### Finding the biaxial strain in the (0001) plane at which Ge2As2Te5 (P-3m1) reaches a chosen density

Calculations with rev-vdW-DF2 in VASP 6.6.1 are used to find out which biaxial strain in the (0001) plane brings the density of Ge2As2Te5 (P-3m1) to 6.19 g/cm³, to within 0.01 g/cm³. Only a fixed set of settings is available for the runs, namely 0, +0.8, +1.6 and +2.4 %.

The first run, at +2.4 %, gives 6.10 g/cm³. Because stretching a crystal usually lowers its density, and the value at this point is too low, it makes sense to move to +0.8 %. This run gave 6.19 g/cm³. This is within the tolerance of the target, so the search ends here.